My question here is simple: what strain along [010] under uniaxial stress brings the transverse strain of Ti2NbSi6 (C222) to 0.25 %, give or take 0.02 %? To find out, I ran PET-OMAD-S calculations in UPET. I could only run the calculations at -1.5, -0.75, +0.75 and +1.5 %, so the answer has to come from those settings.

My first run, at −0.75 %, gives 0.12 %. So far the value was too low. It is well established that a crystal that is stretched in one direction usually shrinks across it, so the next setting to try was −1.5 %, and it gave 0.25 %. That is close enough to the target of 0.25 %, so the search ends after two runs.